The aim of this search is to find the pressure at which the volume per atom of CuBiH4 (Cmmm) reaches 10.79 Å³, within 0.04 Å³. The question is answered with PBE+D3(BJ) calculations in the unnamed plane-wave code. Runs can be carried out only at 0, 1, 2, 3 and 4 GPa, so the answer has to be found among these settings.

The initial run is made at 0 GPa and gives 11.00 Å³.

So far the value is too high. Since pressure lowers the volume per atom, the next setting should lie on the side that corrects this, and 1 GPa was chosen. It gave 10.79 Å³. This is close enough to the target to end the search, which took two runs in total.